The task is to locate the thickness of a hydrogen-capped film with (11-20) faces for which the electron affinity of Si2GeSn (R3m) equals 3.32 eV, with a tolerance of 0.03 eV. All runs use PBE in VASP. Before these calculations, all structures had been relaxed using PBEsol. Runs can be carried out at 4.1, 6.1, 8.1 and 10.2 Å, and at no other settings.

The search begins at 4.1 Å, where the result is 3.00 eV. Because the opening run at the extreme end of the range already produced a value below the target, the search could move in one direction only. At 6.1 Å the result was 3.33 eV. This lies within the tolerance, and the search ends.